**Candidates among crystals that contain titanium for a wanted basal-plane product of resistivity and mean free path**

The question was which of these 14 crystals that contain titanium has a basal-plane product of resistivity and mean free path of 9.505 ×10⁻¹⁶ Ω m², give or take 0.400 ×10⁻¹⁶ Ω m². I ran the candidates one by one with PBEsol in VASP 6.6.1. These are the Fermi velocities from earlier calculations, one per candidate.

| candidate | structure | mean Fermi velocity (×10⁵ m/s) |
|---|---|---|
| TiAgPt2 | P4/mmm | 2.2 |
| TiMo3 | R-3m | 5.5 |
| HfTiN2 | R-3m | 6.6 |
| TiMoSi | P3m1 | 3.1 |
| NaTiSe2 | R-3m | 2.9 |
| Ti2Mo | P-3m1 | 2.8 |
| TiNbN2 | R3m | 4.1 |
| Ti2AlN | R-3m | 3.3 |
| TiNbGe2 | R-3m | 3.5 |
| TiMoGe | R3m | 1.8 |
| Ti2RuMo | P4/mmm | 5.3 |
| Ti2CoCu | P4mm | 2.0 |
| TiGaAgRu | I-4m2 | 3.7 |
| TiTaMo2 | P4/mmm | 4.6 |

Earlier results help here. For crystals that contain titanium, those with a higher Fermi velocity mostly show a smaller basal-plane product of resistivity and mean free path. So the Fermi velocity guides the search.

First up was TiMoGe. The result was 21.322 ×10⁻¹⁶ Ω m².

That is too high, so I picked a crystal with a higher Fermi velocity: TiMo3, at 5.5 ×10⁵ m/s. It gave 7.757 ×10⁻¹⁶ Ω m².

From the last two results, a linear estimate suggests a Fermi velocity of about 5.0 ×10⁵ m/s. So I ran Ti2RuMo, whose Fermi velocity of 5.3 ×10⁵ m/s is closest. That gave 6.203 ×10⁻¹⁶ Ω m².

The rule of thumb failed for Ti2RuMo. Its result moved away from the target, so Fermi velocity doesn't decide everything. The search went on. To bring the result up, a candidate with a lower Fermi velocity is needed. The next calculation is for TiNbN2, with a Fermi velocity of 4.1 ×10⁵ m/s, and gives 9.194 ×10⁻¹⁶ Ω m².

This one fits, so I stopped here.